Question: at which share of As replaced by Si does the lattice parameter a of GaAs (zinc blende) reach 5.6000 Å, within 0.0006 Å? Answered by calculations with PET-OMAD-S+D3(BJ) in UPET. Runs can be set up at 0, 6.25, 12.5 and 25 %. Intermediate settings are not possible.

Run 1, at 25 %, gives 5.5925 Å. The starting setting was the end of the available range, and its value was too low. The search can move in one direction only. Next: 6.25 %, giving 5.6022 Å. The last two runs, joined by a straight line, put the target near 10.5 %. At 12.5 %, the nearest setting, the result is 5.6002 Å. The target was 5.6000 Å, and this result is within tolerance. Done.